**The bulk modulus of crystals that contain tin and a search for a target value**

I have 13 crystals that contain tin to choose from and want one with a bulk modulus of 220.1 GPa, within 4.0 GPa. The bulk modulus is calculated with PBEsol in the unnamed plane-wave code, candidate by candidate.

I start from the volume per atom of each candidate, known from earlier calculations:

| candidate | structure | volume per atom (Å³) |
|---|---|---|
| AgSn3 | I4/mmm | 23.9 |
| SiSnN2O | Cc | 14.9 |
| CdSnAsP | Cc | 26.4 |
| SrZnSn2O6 | R3 | 12.8 |
| Hf2SiSnO8 | Immm | 11.2 |
| GeSn4C3 | P-43m | 18.7 |
| Ni5Cu4Pd3Sn4 | Pmmm | 13.7 |
| SiSn | C2/m | 26.7 |
| Ni3Sn2Te2 | R-3m | 18.6 |
| V2SnC | P6_3/mmc | 13.2 |
| SiGe3Sn2 | P3m1 | 26.0 |
| CdSn2Se2S | P3m1 | 24.1 |
| HfZn2SnO6 | R3 | 11.4 |

I choose the next candidate using a trend from earlier results: in crystals that contain tin, a larger volume per atom mostly comes with a lower bulk modulus.

First I calculate SrZnSn2O6, which gives 121.8 GPa. Since the value is too low, I choose a crystal with a smaller volume per atom, namely Hf2SiSnO8 at 11.2 Å³. Its result is 221.0 GPa. This candidate is the one I wanted, found after two runs.